I search for the biaxial strain in the (001) plane at which the band gap of LaCuSeO (P4/nmm) comes to 1.505 eV, accepting a deviation of 0.009 eV. Each run is a PBE calculation in CP2K 2026.2. Only the following settings can be computed: -2, -1, 0, +1 and +2 %.

A first run at +2 % yields 1.351 eV. I began with the setting at the end of the range. The value there is too low, so the remaining candidates all lie on one side, and I continue with 0 %, which gives 1.437 eV. A linear estimate from the last two runs puts the target at about -1.6 %. I use the nearest setting, -2 %, and obtain 1.531 eV. From the last two points, a straight line gives roughly -1.4 %. The closest setting I can use is -1 %, and it gives 1.484 eV. Since -2 % and -1 % are adjacent settings whose results straddle the target of 1.505 eV, and both fall outside the tolerance, no setting succeeds. I report -1 % as the closest, with 1.484 eV, and an interpolated estimate of about -1.4 %.